The task is to find which of 13 crystals of space group Pm that contain nitrogen has a formation energy of -1.31 eV/atom, within 0.04 eV/atom. For this, the formation energy of one candidate after another is calculated with PBEsol, using the unnamed code.

From earlier calculations, the volume per atom is already available for every candidate. These values are shown below.

| candidate | volume per atom (Å³) |
|---|---|
| HfTiSi4N8 | 11.81 |
| GaIn3N4 | 14.38 |
| GaIn3Sb3N | 27.16 |
| Si5GeN8 | 10.77 |
| Zr2HfSi3N8 | 13.06 |
| AlGa5As3N3 | 16.24 |
| AlGa5As3PN2 | 18.01 |
| AlGa2BAs2N2 | 14.54 |
| Ta3Nb5N8 | 10.44 |
| AlGa2N3 | 11.07 |
| HfSi3Ge2N8 | 11.97 |
| Nb3Al3N8 | 13.25 |
| Ta2AlCN2 | 11.05 |

The choice of candidates can be guided by earlier results for crystals of space group Pm that contain nitrogen. In those, the formation energy was mostly higher when the volume per atom was larger. The first candidate is Si5GeN8, for which a formation energy of -1.03 eV/atom is obtained. This result is too high, so a crystal with a smaller volume per atom is chosen next: Ta3Nb5N8, whose volume per atom is 10.44 Å³. It gives -1.30 eV/atom. This result lies within the tolerance, and the search among the crystals is stopped here after two runs.